Among 11 crystals with the cubic Laves structure, one with an elastic constant C12 of 137.69 GPa, within 6.00 GPa, is sought. Calculations use r2SCAN in the unnamed code, one candidate per run.

Earlier calculations provide the following volumes per atom for the candidates.

```json
[
  {"candidate": "LuNi2", "volume per atom (Å³)": 14.31},
  {"candidate": "ZrZn2", "volume per atom (Å³)": 16.47},
  {"candidate": "YAl2", "volume per atom (Å³)": 20.18},
  {"candidate": "YZn2", "volume per atom (Å³)": 18.80},
  {"candidate": "TiZn2", "volume per atom (Å³)": 14.76},
  {"candidate": "HfNi2", "volume per atom (Å³)": 13.48},
  {"candidate": "HfZn2", "volume per atom (Å³)": 16.09},
  {"candidate": "LaRh2", "volume per atom (Å³)": 18.66},
  {"candidate": "V2W", "volume per atom (Å³)": 14.06},
  {"candidate": "ThIr2", "volume per atom (Å³)": 18.84},
  {"candidate": "LaAl2", "volume per atom (Å³)": 22.41}
]
```

The choice is guided by earlier results for crystals with the cubic Laves structure: where the volume per atom is larger, the elastic constant C12 is mostly lower.

First run: HfZn2, giving 77.31 GPa. HfNi2 follows, chosen for its smaller volume per atom of 13.48 Å³. Result: 137.49 GPa. The result lies within the tolerance, so the search stops at this crystal.